This section searches 12 crystals of space group P-4m2 that contain antimony for one with a mean nearest-neighbour distance of 2.7316 Å. A deviation of 0.0400 Å is allowed. Each candidate is calculated separately with PBE in Quantum ESPRESSO 7.5.

The mean atomic mass is already known for every candidate. It is listed in the table below.

\begin{tabular}{lr}
\hline
candidate & mean atomic mass (u) \\
\hline
B2SbN & 39 \\
La2MoSbSe2 & 109 \\
AlSb3P4 & 65 \\
La2InAgSb4 & 123 \\
Mn2Co2SbAs & 71 \\
TiAlSb2 & 80 \\
La2ZnAgSb4 & 117 \\
GaSbP2 & 63 \\
LiAgSnSb2 & 95 \\
Ca2SnPb3Sb2 & 133 \\
LuSbN2F2 & 60 \\
B2SbAs & 55 \\
\hline
\end{tabular}

Earlier results for crystals of space group P-4m2 that contain antimony show a trend. Those with a higher mean atomic mass mostly have a larger mean nearest-neighbour distance. We use this to guide the choice.

The first crystal to be calculated is Ca2SnPb3Sb2. It gives 3.4206 Å. This is too high. The next choice is LiAgSnSb2, which has a lower mean atomic mass of 95 u. Its result is 2.8344 Å. Following a linear estimate, the target should lie at a mean atomic mass of about 88 u. No remaining crystal is closer to this than TiAlSb2, at 80 u. Its result is 2.7153 Å. The target of 2.7316 Å is met within the tolerance. The search over crystals took three runs.